# Strain along [100] under uniaxial stress as a control parameter for the uniaxial stress of GaInN2 (P-4m2)

The uniaxial stress of GaInN2 (P-4m2) was calculated with VASP at the PBEsol level for several values of the strain along [100] under uniaxial stress, until a value of -3.9 GPa was reached within 0.4 GPa. The available settings are restricted to -2, -1, +1 and +2 %.

A value of -2.1 GPa resulted from the initial run at -1 %.

The value obtained so far was too high. Since more stretching needs more tensile stress, the search moved to -2 %, which gave -4.2 GPa.

The target of -3.9 GPa is thus met within the tolerance, and the search was concluded after two runs.